The pressure at which the shortest interatomic distance of AlP (zinc blende) attains 2.310 Å, to within 0.009 Å, is to be determined. For this purpose, calculations are carried out with r2SCAN using the unnamed code. The settings open to calculation are restricted to -2, -1, 0, 0.9, 2.1, 3, 4.5, 9, 15, 22.5 and 30 GPa.

The search is begun at 0 GPa, where 2.372 Å is obtained.

Because the current result is too high and pressure usually brings the atoms closer together, the search proceeds to 2.1 GPa. The value found there is 2.355 Å.

A straight line through the last two runs reaches the target at about 7.66 GPa. The nearest available setting is 9 GPa, which gives 2.307 Å.

The deviation from the target of 2.310 Å is within the tolerance, so the search stops here, after three runs in all.